The task was to determine at which strain along [0001] under uniaxial stress GaCuTeS (R3m) has a uniaxial stress of 1.0 GPa to within 0.2 GPa. I answered it with PET-MAD-S 1.6 runs in UPET. The available settings are limited to -2, -1, +1 and +2 %, and I have no runs at any other value.

Starting point: +2 %, result 1.7 GPa. The value so far is too high. Since more stretching needs more tensile stress, I moved to -1 %, which gave -0.9 GPa. From a straight line through the last two runs I expected the target near +1.2 %. The run at +1 %, the nearest setting, gave 0.9 GPa. The result lies within the tolerance of the target, so no further runs are needed.

All of the runs above are summarized in the following table, in chronological order.

| strain (%) | uniaxial stress (GPa) |
|---|---|
| 2 | 1.7 |
| -1 | -0.9 |
| 1 | 0.9 |